The aim is to find the share of La replaced by Lu at which the effective electron mass of LaAlO3 (cubic perovskite) reaches 0.507 mₑ, within 0.005 mₑ. Calculations with PBEsol in the unnamed code are used to answer this. Calculations are available only at 0, 25, 50, 75 and 100 %, so the question can be answered only for these settings.

Starting at 0 %, the calculation returns 0.536 mₑ. Because the opening run at the extreme end of the range already produced a value above the target, the search could move in one direction only. At 25 % the result was 0.517 mₑ. Although the last step went the right way, it fell short, so the next run is made further on at 50 %. It yields 0.491 mₑ. The target 0.507 mₑ falls between the results for 25 % and 50 %, which are adjacent settings. Both miss the tolerance. Closest: 25 %, at 0.517 mₑ. A straight line between the two results crosses the target near 35 %.

In order of execution, the runs are summarized in the table below.

| share replaced (%) | electron mass (mₑ) |
|---|---|
| 0 | 0.536 |
| 25 | 0.517 |
| 50 | 0.491 |